Among 12 crystals that contain tungsten, we look for one whose formation energy is -1.41 eV/atom, give or take 0.09 eV/atom, using PBEsol in VASP to calculate one candidate after another.

The mean atomic mass of every candidate is already known and listed below.

| candidate | structure | mean atomic mass (u) |
|---|---|---|
| WSiGe2O8 | C2 | 40 |
| TiWSi4 | P4/nmm | 57 |
| Hf3W2C5 | I-4m2 | 96 |
| Hf3WMo2C3N3 | P31m | 82 |
| Ti2WN3 | Immm | 54 |
| ScInCu2W4O16 | C2 | 53 |
| WSe3 | P6/mmm | 105 |
| TaAl4W | P4/mmm | 79 |
| WMoGe | P3m1 | 117 |
| WP | wurtzite | 107 |
| W2SiGeO8 | Cmmm | 50 |
| Ir2WMoO10 | Cm | 59 |

A pattern from earlier results for crystals that contain tungsten helps here: those whose mean atomic mass is higher mostly have a formation energy that is higher. The search starts with Hf3W2C5, whose formation energy turns out to be 0.01 eV/atom. The result is too high. Aiming lower, we pick a candidate with a lower mean atomic mass, namely TiWSi4 with 57 u, and obtain -0.48 eV/atom. Since the result is too high, the search turns to WSiGe2O8, whose mean atomic mass is lower at 40 u. Its result is -1.88 eV/atom. A linear estimate from the last two results points to a mean atomic mass near 46 u. The closest remaining candidate is W2SiGeO8, with 50 u, and its result is -2.14 eV/atom. Against the rule of thumb, W2SiGeO8 takes us further from the target. The mean atomic mass is evidently not the only thing that counts, and the search continues. Since the result is too low, the search turns to Ti2WN3, whose mean atomic mass is higher at 54 u. Its result is -1.36 eV/atom. This crystal meets the target, and the search stops here.